Crystals that contain oxygen screened by mean nearest-neighbour distance

Target: a mean nearest-neighbour distance of 1.70 Å ± 0.03 Å. Candidates: 15 crystals that contain oxygen. Method: SevenNet-0, SevenNet, one candidate per run.

Already available for all candidates is the mean atomic mass, tabulated below.

| candidate | mean atomic mass (u) |
|---|---|
| InCuO2 (R3m) | 53 |
| La3YO6 (Pm) | 60 |
| AlBi3O6 (R3) | 75 |
| Cs2LuTa2O8 (P4/mmm) | 72 |
| HfSnPb2O6 (Amm2) | 81 |
| ZrSnPb2O6 (R3m) | 72 |
| Zn2Ga2CdO6 (R3m) | 44 |
| K2SiSnCO7 (P2_1/m) | 29 |
| HfPbO3 (cubic perovskite) | 87 |
| Zn3Cd2O5 (R3m) | 50 |
| HfSi2SnO8 (Fmm2) | 40 |
| GeO2 (P6_222) | 35 |
| LaYTa2O8 (C2) | 60 |
| WMoO6 (P42_12) | 47 |
| La4SnPb3O4 (I4mm) | 113 |

Among crystals that contain oxygen, earlier calculations indicate that a higher mean atomic mass usually goes with a larger mean nearest-neighbour distance, and the search is guided accordingly.

Candidate 1: HfPbO3. Result: 2.25 Å.

Too high. Moving to a lower mean atomic mass, the search takes HfSi2SnO8, whose mean atomic mass is 40 u, and obtains 1.72 Å.

That identifies the crystal in question, and the search stops here.